Which of 10 films that contain cadmium has a minimum direct gap of 1.90 eV, within 0.04 eV? The minimum direct gap is calculated for one candidate at a time, with PBEsol in Quantum ESPRESSO 7.5. Earlier calculations give the mean nearest-neighbour distance for each candidate, as shown below.

| candidate | crystal structure | film | mean nearest-neighbour distance (Å) |
|---|---|---|---|
| Cd5Se2S3(11-20) | R3m | 4.2 Å | 2.48 |
| CdPbS2(11-20) | R-3m | 4.0 Å | 2.54 |
| Mg4CdO5(010) | Immm | 4.4 Å | 2.13 |
| Zn2Cd3Se2S3(11-20) | R3m | 4.1 Å | 2.36 |
| Cd2As2O7(110) | C2/m | 5.5 Å | 1.81 |
| Cd3TeSe2(11-20) | P3m1 | 4.4 Å | 2.60 |
| Cd5Te2SeS2(11-20) | R3m | 8.7 Å | 2.59 |
| ZnCd3Se4(010) | Cm | 4.2 Å | 2.47 |
| Cd2P3I(001) | C2/c | 3.7 Å | 2.43 |
| SrCd2Sb2(10-11) | – | 7 Å, Sr at the surface | 2.93 |

Since earlier results for films that contain cadmium show that a larger mean nearest-neighbour distance mostly comes with a smaller minimum direct gap, the candidates are chosen with this in mind.

The first candidate is SrCd2Sb2(10-11), and its minimum direct gap comes out as 0.79 eV.

Since the value lies below the target, Zn2Cd3Se2S3(11-20) follows, with its smaller mean nearest-neighbour distance of 2.36 Å. It yields 2.17 eV.

A linear estimate from the last two results suggests a mean nearest-neighbour distance of about 2.47 Å. The closest remaining candidate is ZnCd3Se4(010), at 2.47 Å, which yields 2.25 eV.

For ZnCd3Se4(010), the value moved away from the target, contrary to the rule of thumb. Evidently the mean nearest-neighbour distance does not decide the outcome alone, and the search goes on. Since the value lies above the target, Cd3TeSe2(11-20) follows, with its larger mean nearest-neighbour distance of 2.60 Å. It yields 1.89 eV.

This crystal is therefore the one that was sought, and the search ends here.